**Finding a specified minimum direct gap among crystals that contain germanium**

The question is which of 10 crystals that contain germanium has a minimum direct gap of 0.334 eV, within 0.050 eV. We calculate the minimum direct gap for one candidate at a time, with PBE+SOC in VASP. The crystal structures had been relaxed with PBEsol before these calculations. The following table gives the known mean atomic mass of the candidates.

```
candidate	mean atomic mass (u)
Zr4Hf2Ni3Pt3Ge6 (P-4m2)	106.6
SiGe9 (Imm2)	68.2
SiGe2 (P3m1)	57.8
SiGe3 (Cm)	61.5
Si4Ge (R-3m)	37.0
SiGe (Cm)	50.4
Ge2SnO6 (C2)	40.0
SiGe (zinc blende)	50.4
SiGe (P3m1)	50.4
SiGe (wurtzite)	50.4
```

The choice is guided by earlier results for crystals that contain germanium. In those, crystals with a higher mean atomic mass mostly show a smaller minimum direct gap. We begin with SiGe (P3m1). Result: 0.772 eV. The value exceeds the target. A candidate with a higher mean atomic mass is SiGe3 (61.5 u), and its result is 0.366 eV. Hence this crystal is the one we set out to find, and the search ends.